## Identification of a crystal with a specified minimum direct gap among crystals of space group R-3m

A crystal with a minimum direct gap of 6.4 eV, within a tolerance of 0.2 eV, is sought among 8 crystals of space group R-3m. Calculations are performed one crystal at a time, with G0W0@PBEsol in VASP 6.6.1. These calculations start from structures relaxed with a different method, PBE+D3(BJ). The mean atomic mass of each candidate is already known and is listed below.

```
candidate	mean atomic mass (u)
ZnCl2	45
Bi2S3	103
MgCl2	32
Bi2Te3	160
MgI2	93
Sb2TeSe2	106
Bi2Se3	131
MgBr2	61
```

In earlier results for crystals of space group R-3m, the mean atomic mass and the minimum direct gap mostly move in opposite directions: a higher mean atomic mass goes with a smaller minimum direct gap. This trend is used in selecting the next candidate.

1. Starting with MgCl2, a value of 8.1 eV was obtained.
2. Since the value was above the target, MgBr2 was tried next, with a higher mean atomic mass of 61 u. The result was 6.5 eV.

This is within the tolerance of the target, so this crystal is the one sought, and the search was ended after two runs.